Screening films with (100) faces to match a target ionisation energy

In this example we had 10 films with (100) faces and wanted to find one with an ionisation energy of 7.42 eV, within 0.10 eV. We calculated the ionisation energy with HSE06@PBE in GPAW 26.7.0, one candidate at a time. As a first step, done beforehand, the crystal structures had been relaxed with PBEsol.

Before starting, we collected the band gap of every candidate from earlier calculations, as shown in the following table.

| candidate | crystal structure | film | band gap (eV) |
|---|---|---|---|
| Al2Ga2In2Sb3As3(100) | – | 8 Å, Sb at the surface | 0.925 |
| PbClF(100) | P4/nmm | 8.1 Å | 4.909 |
| SrLaGaO4(100) | I4mm | 9.6 Å | 4.097 |
| Ag3PS4(100) | Pmn2_1 | 3.8 Å | 2.947 |
| Na2AgH3S3(100) | – | 11 Å, Ag at the surface | 2.914 |
| Zn3Te2Se(100) | Imm2 | 4.2 Å | 3.314 |
| SnSiO4(100) | P-42_1m | 6.7 Å | 3.653 |
| Hf5S2O8(100) | – | 12 Å, S at the surface | 2.665 |
| Al5AsP4(100) | I-4 | 13.1 Å | 1.025 |
| Si3Ge(100) | Pmn2_1 | 7.8 Å, H-capped | 1.836 |

Our choice was guided by earlier results for films with (100) faces. In those, a larger band gap had mostly come with a higher ionisation energy.

The search started with Ag3PS4(100). The calculation gave 6.04 eV.

This was too low, so next we chose a crystal with a larger band gap: SrLaGaO4(100), whose band gap is 4.097 eV. It gave 5.62 eV.

The result for SrLaGaO4(100) moved away from the target, against the rule of thumb. So the band gap was not all that mattered. We continued the search. We were below the target. Following the rule of thumb, we tried PbClF(100), whose band gap of 4.909 eV is larger. The result was 7.49 eV.

This was the crystal we had been looking for, so the search stopped here.